We calculate the density of Ga3Fe3N4Cl4 (Imm2) with MACE-MPA-0 in MACE 0.3.16 at several values of the biaxial strain in the (001) plane until it equals 4.465 g/cm³ within 0.004 g/cm³. The available settings are 0, +0.8, +1.6 and +2.4 %, and no others.

At 0 %: 4.495 g/cm³. Stretching a crystal usually lowers its density. With the value too high, the search moves to +1.6 %, which gives 4.435 g/cm³. Drawing a straight line through the last two results gives roughly +0.80 %. The closest setting, +0.8 %, yields 4.464 g/cm³. This meets the target: +0.8 % gives 4.464 g/cm³, after three runs.